# A target band gap for Si (diamond) and the thickness of a hydrogen-capped film with (110) faces that yields it

This search concerns Si (diamond). We want its band gap to come to 1.745 eV, within 0.060 eV, by choosing the thickness of a hydrogen-capped film with (110) faces. Each setting is calculated with SCAN in GPAW 26.7.0. The calculations can be done only at 3.8, 5.8, 7.7 and 9.6 Å.

We start at 7.7 Å. The result is 1.475 eV. The result is below the target. We do not yet know the direction. A second run at 3.8 Å gives 2.422 eV. The runs at 3.8 Å and 7.7 Å bracket the target. We try 5.8 Å, which lies between them. The result is 1.762 eV. The result agrees with 1.745 eV within the tolerance. The search ends after three runs.